The biaxial strain in the (010) plane that gives TiW (Cmmm) a chosen volume per atom

We seek the biaxial strain in the (010) plane for which the volume per atom of TiW (Cmmm) equals 16.48 Å³ within 0.02 Å³. The calculations are done with PBE using VASP. The set of possible settings was limited to 0, +1, +2 and +3 %.

We begin at +3 %. The result is 16.66 Å³.

The result so far is too high. It is known that stretching a crystal usually gives it more volume. The next run therefore uses +2 %. It gives 16.49 Å³.

The tolerance is met, and the search stops after two runs.